## Searching among crystals that contain sulfur for a target minimum direct gap

Looking for a minimum direct gap of 1.17 eV within 0.10 eV among 14 crystals that contain sulfur, calculating one candidate at a time with LDA in FLEUR MaX-R8.1. The structures used here were relaxed with PBEsol first.

The candidates with their known mean atomic mass:

| candidate | mean atomic mass (u) |
|---|---|
| GePbSeS (Pmn2_1) | 98 |
| Li6HS2Br (C2) | 19 |
| CaPbS2 (R-3m) | 78 |
| Pb5Se4S (R-3m) | 138 |
| Al2SeS (Pmn2_1) | 41 |
| Zn3CdSeS3 (R3m) | 60 |
| ZnS (zinc blende) | 49 |
| Zn2BeSeS2 (P3m1) | 47 |
| Tl3AsS3 (R3m) | 112 |
| KPt2S3 (R-3m) | 88 |
| K4SnS4 (P-43m) | 45 |
| SiS2 (I-42d) | 31 |
| BeCd2Te2S (I-4m2) | 87 |
| NaPt2S3 (R-3m) | 85 |

Earlier results for crystals that contain sulfur show that those with a higher mean atomic mass mostly have a smaller minimum direct gap, which helps pick the next candidate. Starting with Li6HS2Br: 3.64 eV. Too high, so we chose Tl3AsS3, with a higher mean atomic mass of 112 u. It gives 0.69 eV. A straight line through the last two results puts the target at a mean atomic mass of about 97 u. Of those left, GePbSeS (98 u) is closest, and it gives 0.34 eV. That went the wrong way for GePbSeS. Mean atomic mass clearly isn't the whole story, but the search goes on. We need a higher value, so we choose Zn3CdSeS3 with its lower mean atomic mass of 60 u. It gives 1.30 eV. Going by a linear estimate, the target sits at a mean atomic mass of about 65 u. We ran CaPbS2 (78 u), the closest left, and got 1.56 eV. The result for CaPbS2 goes against the guide, so there is more at play than mean atomic mass. We keep going. Since the value exceeds the target, the next candidate is KPt2S3, whose mean atomic mass is higher at 88 u. Its result is 1.15 eV. That matches 1.17 eV within the tolerance, so this is our crystal.